We ask at which biaxial strain in the (001) plane the minimum direct gap of Ge2SiN4 (P2_1/m) reaches 2.86 eV, within 0.02 eV. We answer this with PBE calculations in GPAW 26.7.0. Calculations are available only at -3, -1.5, 0, +1.5 and +3 %.

At 0 %, the first calculation yields 2.76 eV. The first value is too low. To learn which way to move, we run at +3 %. This gives 2.40 eV. Fitting a straight line to the last two points gives roughly −0.8 %. The nearest setting we can use is −1.5 %. It returns 2.86 eV. With this result inside the tolerance, the search stops.